Setting the transverse strain of BaAgAs (P6_3/mmc) by varying the strain along [0001] under uniaxial stress

For BaAgAs (P6_3/mmc), we look for the strain along [0001] under uniaxial stress that brings the transverse strain to 0.14 %, within 0.03 %. The runs are done with SevenNet-l3i5+D3(BJ) in SevenNet. Runs can only be done at -1.5, -0.75, +0.75 and +1.5 %. Nothing in between is available.

A first run at +0.75 % gives a value of -0.14 %. The value so far is too low. Since a crystal that is stretched in one direction usually shrinks across it, the next run moves to -0.75 %, which gives 0.14 %. This meets the tolerance, which ends the search after two runs.